At what share of Se replaced by S does the lattice parameter b of Bi2TeSe2 (R-3m) come to 4.1523 Å, within a tolerance of 0.0040 Å? Calculations with r2SCAN+D3(BJ) in the unnamed code are used to find out. For this question the available runs cover 0, 25, 50, 75 and 100 % only.

The first run, at 50 %, gives 4.1944 Å. That is above the target, but one run alone does not reveal the direction to take. A second run at 75 % yields 4.1734 Å.

Still short of the target after a step in the right direction, the next run goes on to 100 % and gives 4.1548 Å. The value is close enough to the target of 4.1523 Å, which ends the search after three runs.

For reference, every run mentioned so far appears below, in the sequence in which it was performed.

<table>
<tr><th>share replaced (%)</th><th>b (Å)</th></tr>
<tr><td>50</td><td>4.1944</td></tr>
<tr><td>75</td><td>4.1734</td></tr>
<tr><td>100</td><td>4.1548</td></tr>
</table>